**Finding a suitable band gap among crystals that contain indium**

This example shows how to search 12 crystals that contain indium for a band gap of 0.860 eV, to within 0.040 eV, by calculating the band gap of one candidate at a time with SCAN in VASP. The crystal structures used here had already been relaxed with r2SCAN, which is a different method.

The following table gives the mean atomic mass of each candidate. These values are already known.

| candidate | structure | mean atomic mass (u) |
|---|---|---|
| InS | rock salt | 73.4 |
| InAgS2 | Pna2_1 | 71.7 |
| Sc4InN5 | R-3m | 36.5 |
| Ga3In2As4P | R3m | 76.9 |
| Al2GaInSbP3 | P1 | 56.6 |
| InCuSe2 | I-42d | 84.1 |
| In2SbAs | P-4m2 | 106.6 |
| Al2InSb3 | P3m1 | 89.0 |
| Sc3In2As3N8 | Pm | 43.8 |
| Cs2InAuI6 | P4/mmm | 133.9 |
| Y6ScInN8 | C2/m | 50.3 |
| Sc2AlIn2N5 | C2/m | 41.7 |

Among crystals that contain indium, a higher mean atomic mass has mostly gone with a smaller band gap in earlier results, and this helps us decide what to try next.

1. Our first calculation is for Ga3In2As4P, and it gives 0.168 eV.
2. We are below the target, so we go to Sc3In2As3N8, whose mean atomic mass is lower at 43.8 u. This gives 0.754 eV.
3. A straight line through the last two results puts the target at a mean atomic mass of about 37.8 u. Of the crystals left, Sc4InN5 comes nearest, with 36.5 u, and it gives 0.848 eV.

That is close enough to the target of 0.860 eV, so the search ends with this crystal.